Question: which of 10 crystals that contain potassium reaches a volume per atom of 32.4 Å³, to within 0.8 Å³? Candidates are run one after another with PBEsol in GPAW.

The table below gives the known mean atomic mass of each candidate.

```
candidate         mean atomic mass (u)
K3Na3Li6As4 (Cm)                  33.0
KCdCO3F (P-6m2)                   32.9
KNaAl2Ge2 (P4mm)                  43.6
K2TlAgF6 (Fm-3m)                  50.4
K5Br2Cl3 (Immm)                   46.2
Rb2KVF6 (Fm-3m)                   37.5
KSnAs (P6_3/mmc)                  77.6
KScHf2O6 (Amm2)                   53.7
K2AgI3 (P-3m1)                    94.5
KTi2AlO6 (Pmm2)                   25.8
```

The choice is guided by earlier results for crystals that contain potassium, where the volume per atom is mostly larger when the mean atomic mass is higher.

1. First up is K3Na3Li6As4. Its volume per atom comes out at 25.9 Å³.
2. That is too low, so next comes a crystal with a higher mean atomic mass: K2TlAgF6, at 50.4 u. It gives 18.0 Å³.
3. Against the rule of thumb, K2TlAgF6 moved the result away from the target. The mean atomic mass clearly isn't the whole story, so the search goes on. Since that is too low, we pick KSnAs, whose mean atomic mass is higher at 77.6 u. Its result is 32.5 Å³.

This is the crystal the search was after, found after three runs.